### Finding the pressure at which TaNb2AsO10 (Pm) reaches a target minimum direct gap

We sought the pressure at which the minimum direct gap of TaNb2AsO10 (Pm) reaches 2.37 eV, within 0.02 eV, using GLLB-SC calculations in GPAW. Prior to these calculations, all structures were relaxed with r2SCAN. Only the settings 0, 4, 8, 12 and 16 GPa are accessible in the present set of runs.

A first calculation at 8 GPa results in 2.46 eV.

This is too high. Since one run does not show which direction to take, a second run was made at 4 GPa, giving 2.36 eV. With 2.36 eV at 4 GPa, the search ends after two runs.